Our question is at what biaxial strain in the (0001) plane the density of Ba3Si6N4O9 (P3) reaches 4.102 g/cm³, allowing a tolerance of 0.010 g/cm³. To answer it, we run calculations with PBEsol in GPAW. Only -3, -1.5, 0, +1.5 and +3 % are available as settings for the runs, and any answer must be chosen from among them.

Our first calculation, at -3 %, yields 4.314 g/cm³. Because the current value is too high, we need to push it the other way. Here a basic physical fact helps: stretching a crystal usually lowers its density. Following it, we choose 0 % and obtain 4.175 g/cm³. If we draw a straight line through the two most recent results, it meets the target near +1.6 %. We therefore run at +1.5 %, the closest available setting, and get 4.104 g/cm³. The result lies within the tolerance, which means the search is finished. Reaching 4.102 g/cm³ took three runs.